Target: a maximum zone-centre phonon frequency without LO shift of 800.88 cm⁻¹, within 30.00 cm⁻¹, among 10 crystals of three elements. Each candidate is calculated in turn with SevenNet-l3i5 in SevenNet 0.13.0. From earlier calculations, the volume per atom of each candidate is:

| candidate | structure | volume per atom (Å³) |
|---|---|---|
| InAuAs2 | P4/mmm | 21.37 |
| MnFeNi | I4mm | 10.83 |
| In3Cu5O4 | C2 | 16.17 |
| TaGaC2 | P6_3mc | 13.25 |
| AlIrO4 | I4_1md | 10.11 |
| V4SeS7 | R3m | 18.57 |
| AgHgN | P-6m2 | 19.58 |
| InAuTe2 | R-3m | 27.46 |
| HfSi4C5 | I-4 | 11.28 |
| GaInS2 | I222 | 23.90 |

As earlier results for crystals of three elements show, a larger volume per atom usually means a lower maximum zone-centre phonon frequency without LO shift. Candidates are chosen with this in mind.

A first calculation for MnFeNi returns 353.72 cm⁻¹.

With the result too low, the search moves to AlIrO4, whose volume per atom is 10.11 Å³, a smaller value. It yields 791.63 cm⁻¹.

The crystal meets the requirement, so no further candidates are checked. Total: two runs.